Tuning the mean nearest-neighbour distance of LaYAl2O6 (R32) by biaxial strain in the (0001) plane

The aim here is to find the biaxial strain in the (0001) plane at which the mean nearest-neighbour distance of LaYAl2O6 (R32) reaches 2.0151 Å, within 0.0010 Å. The calculations use PBE in VASP. Only the settings -1, -0.5, 0, +0.5 and +1 % were available for the calculations.

The search begins at +0.5 %, with a result of 2.0087 Å. The value so far is too low. Since stretching a crystal usually moves its atoms apart, the next setting should lie on the side that corrects this, so we try +1 %, which gives 2.0148 Å. That is close enough to the target of 2.0151 Å, and the search stops after two runs.